Setting the minimum direct gap of Ga3InSe4 (Cm) through the biaxial strain in the (100) plane

The minimum direct gap of Ga3InSe4 (Cm) should reach 1.762 eV, within 0.050 eV. The biaxial strain in the (100) plane needed for this is found from GLLB-SC calculations in GPAW 26.7.0. All structures come from an earlier relaxation with r2SCAN+D3(BJ). Calculations are available only at the following settings: -1.6, -0.8, 0, +0.8 and +1.6 %.

The search begins at 0 %, with a result of 1.425 eV.

The result lies below the target, and one run cannot show which way to move. The run at +0.8 % gives 1.192 eV.

A straight line through the two latest runs gives about -1.16 %. Rounded to the nearest setting, -0.8 %, the run yields 1.665 eV.

The change was in the right direction but too small. Going on to -1.6 % gives 1.913 eV.

Neither -1.6 % nor -0.8 % gives a result within the tolerance, although the target of 1.762 eV lies between their results and no setting exists between them. The closer of the two is -0.8 %, with 1.665 eV. Linear interpolation puts the target near -1.11 %.